The aim is to find, among 11 crystals that contain lead, a crystal whose minimum direct gap is 0.6 eV within 0.1 eV. We calculate one candidate after another, using RPBE in GPAW 26.7.0. Earlier calculations provide the mean nearest-neighbour distance of every candidate. We collect them in the following table.

| candidate | mean nearest-neighbour distance (Å) |
|---|---|
| HgPbS2 (P-4m2) | 2.7215 |
| TiPb2O6 (C222) | 1.9384 |
| Pb2SbBr (P3m1) | 3.1447 |
| Si5PbC6 (P31m) | 1.9354 |
| HfTiPb2O6 (I4/m) | 2.1548 |
| PbSe (rock salt) | 3.1434 |
| PbF2 (fluorite) | 2.6295 |
| Pb2TeSe (P3m1) | 3.0161 |
| PbTiO3 (cubic perovskite) | 2.1674 |
| ZrTiPb2O6 (I4/m) | 2.1554 |
| MgPbTeSe (P3m1) | 2.7773 |

Previous results for crystals that contain lead point to a simple trend, in which those with a larger mean nearest-neighbour distance mostly have a smaller minimum direct gap. The choice of candidates follows this trend.

We start with PbF2, which gives 4.6 eV.

To bring the result down, we choose Pb2SbBr, whose mean nearest-neighbour distance is larger at 3.1447 Å. The calculation gives 0.7 eV.

Its value matches the target of 0.6 eV within the tolerance, so this is the crystal the search was meant to find.